I look among 10 crystals of space group Pm-3m that contain boron for one with a bulk modulus of 204.49 GPa within 4.00 GPa, calculating each candidate in turn with PBEsol in VASP 6.6.1.

For each candidate, the formation energy is available from earlier calculations:

```
candidate  formation energy (eV/atom)
CaB6                           -0.391
CeRh3B                         -0.735
NdB6                           -0.490
YRh3B                          -0.779
Sc3TlB                         -0.384
YAg3B                           0.073
BaB6                           -0.440
SrB6                           -0.444
LaB6                           -0.564
YB6                            -0.400
```

Earlier results for crystals of space group Pm-3m that contain boron show that those with a higher formation energy mostly have a lower bulk modulus. I used this to choose among the candidates.

For CaB6, the first candidate, I get 153.20 GPa. The last result falls short, so I turn to CeRh3B, whose formation energy of -0.735 eV/atom is lower. This gives 206.84 GPa. This is the crystal I was looking for.